**Mean nearest-neighbour distance across crystals of four elements**

The question is which of 11 crystals of four elements has a mean nearest-neighbour distance of 2.4349 Å, within 0.0400 Å. I calculated the mean nearest-neighbour distance for one candidate at a time, with LDA in CP2K 2026.2.

The mean atomic mass is already known for each candidate. Here it is:

```
candidate,structure,mean atomic mass (u)
Rb2CdCl2F2,P4/mmm,56.03
Al5GaAs3P3,P3m1,43.53
Al4SbAsP2,Pmm2,45.82
Mg2ZnCd2O5,Cm,41.88
GaBiSb2Te6,R3m,128.78
In4SbP2N,R3m,82.12
LaAl2BiO6,P4_2/mcm,49.78
TiSnPb2O6,Pmm2,67.70
Sb2As2Te3S3,Cm,87.23
CsRbSnI6,I-4m2,122.05
ScGeSbS4,I-4m2,52.51
```

Among crystals of four elements, a higher mean atomic mass mostly goes with a larger mean nearest-neighbour distance. That is what earlier results show. It guided my choice here.

The search began with TiSnPb2O6. That gives 2.0196 Å. That is too low. So the next candidate has a higher mean atomic mass: Sb2As2Te3S3, at 87.23 u. It gives 2.6356 Å. The linear estimate from the last two results points to a mean atomic mass near 80.87 u. The closest remaining candidate is In4SbP2N, with 82.12 u. Its result is 2.4177 Å. So this is the crystal that meets 2.4349 Å.